Finding the pressure at which Sc3Si2N3O4 (I-4m2) reaches a target mean nearest-neighbour distance

We determine at what pressure the mean nearest-neighbour distance of Sc3Si2N3O4 (I-4m2) comes to 1.9111 Å within a tolerance of 0.0010 Å. The calculations are carried out with MACE-MPA-0 in MACE. Runs are available at 0, 2.5, 5, 7.5 and 10 GPa and at no other setting.

The first run, at 0 GPa, gives 1.9244 Å. As the current result is too high and pressure usually brings the atoms closer together, the search continues on the side this indicates, with 2.5 GPa. That run gives 1.9177 Å.

From a straight line through the last two points, the target should lie at about 5.0 GPa. The closest setting that can be used is 5 GPa, which yields 1.9112 Å. This lies within the tolerance around the target of 1.9111 Å, so the search ends here after three runs.